**Selection of a crystal by band gap from crystals that contain germanium**

Which of 12 crystals that contain germanium comes to a band gap of 3.4 eV, within 0.1 eV, was determined through successive PBEsol+D3(BJ) calculations in SIESTA, one candidate per run. The atomic positions and cell shapes had been optimized beforehand with PBE.

The mean atomic mass of each candidate is already known and is listed in the following table.

| candidate | mean atomic mass (u) |
|---|---|
| SiGeO4 (P6_3mc) | 27 |
| SiGeO4 (P2_1) | 27 |
| SiGe3O8 (P3m1) | 31 |
| Na4SiGeSO5 (Cm) | 25 |
| GeSnO4 (Pmn2_1) | 43 |
| SiGeO4 (Cmmm) | 27 |
| Si3Ge3N8 (Pm) | 30 |
| Na4SiGeS5O (Cm) | 31 |
| GeSnC2 (P6_3mc) | 54 |
| Na4SiGeS4O2 (Cm) | 29 |
| Si5GeN8 (I-4) | 23 |
| Na4SiGeS6 (Cm) | 32 |

In earlier results for crystals that contain germanium, the band gap mostly falls as the mean atomic mass rises, and this relation guided which candidate came next.

For Na4SiGeSO5, the first crystal calculated, the band gap is 2.7 eV. The value being too low, the search turns to Si5GeN8, which has a lower mean atomic mass (23 u). Its calculated value is 3.4 eV. Its result meets the target of 3.4 eV within the tolerance, which identifies it as the crystal sought.